### TaNbV2O10 (Pm): setting the refractive index by biaxial strain in the (100) plane

We want to know at what biaxial strain in the (100) plane the refractive index of TaNbV2O10 (Pm) comes to 2.27, give or take 0.01. To find out, we run r2SCAN in the unnamed plane-wave code. You can pick from -2.4, -1.2, 0, +1.2 and +2.4 %, and no other settings are possible for the runs.

The first run, at 0 %, gives 2.25. The value is below the target, but from a single run we cannot tell the direction. A second run at +2.4 % gives 2.29. From the last two runs, a linear estimate puts the target at roughly +1.2 %. We run at +1.2 %, as close as we can get, and obtain 2.27. The result lies within the tolerance, which completes the search.

Below is the full list of runs, kept in the order in which they were made.

```
strain (%),long-wavelength refractive index
0,2.25
2.4,2.29
1.2,2.27
```